## Search among crystals that contain selenium for a given density

We search 14 crystals that contain selenium for a density of 4.69 g/cm³, within 0.10 g/cm³. One candidate is calculated at a time, with PBE in the unnamed plane-wave code. For all candidates, the mean atomic mass is known in advance:

```
candidate,mean atomic mass (u)
CdSe (I-43m),96
ZrPdSe4 (I4/mmm),86
BeSeO4 (P6_3mc),25
GaBiSe4 (P2/m),99
ScGaTeSe2 (P-6m2),80
TaSe2F (P4/mmm),89
SnSe4 (P-43m),87
Ca2PbSe3 (P6/mmm),87
SnPb3Se4 (Cmmm),132
NaSe3 (Cu3Au type),65
Mg3SeS2 (Fmmm),36
SiSn2Se4 (I4/mmm),83
Be3CdSe4 (P-4m2),57
SiSeF2 (P4/mmm),36
```

For crystals that contain selenium, earlier results link the two properties. Those with a higher mean atomic mass mostly have a higher density. The next candidate is chosen on this basis.

We start with ZrPdSe4. It gives 5.59 g/cm³. Above the target, so we move to a lower mean atomic mass. NaSe3 has 65 u and gives 5.03 g/cm³. A linear estimate from the last two results gives a mean atomic mass of about 52 u. The closest remaining candidate is Be3CdSe4, at 57 u. The result is 4.73 g/cm³. This crystal is the match. The search took three runs.